**Biaxial strain in the (100) plane as a means of fixing the minimum direct gap of SiO2 (Ima2)**

For SiO2 (Ima2), the biaxial strain in the (100) plane is sought that gives a minimum direct gap of 5.81 eV, with a tolerance of 0.01 eV. All runs use PBEsol in the unnamed plane-wave code. The available settings are limited to 0, +0.75, +1.5 and +2.25 %, and each run uses one of these.

The first run is made at 0 % and gives 5.97 eV.

The first run used an end setting of the range and its result was too high, so only settings on one side remain. The next is +0.75 %, which gives 5.96 eV.

Not far enough yet. The next setting, +1.5 %, lies further in the same direction and returns 5.90 eV.

Drawing a straight line through the two latest results puts the target near +2.63 %, so the next run is at +2.25 %. It gives 5.80 eV.

With this result inside the tolerance, the search is concluded.